# Control of ionisation energy in Ga4Sb3As (Cm) by thickness of a film with (010) faces

The task is to find the thickness of a film with (010) faces at which Ga4Sb3As (Cm) has an ionisation energy of 5.33 eV, to within 0.02 eV. Calculations with HSE06+D3(BJ), run in VASP, are used for this. Before these calculations, the structures had been relaxed with a different method, r2SCAN. The setting can take only the values 4.3, 6.4, 8.5 and 10.6 Å, and each run uses one of these.

At 6.4 Å, the starting point, the result is 5.09 eV.

The value is below the target. Since a single point gives no direction, a second run follows at 4.3 Å. It gives 5.33 eV.

The target is reached within the tolerance after two runs, and the search ends here.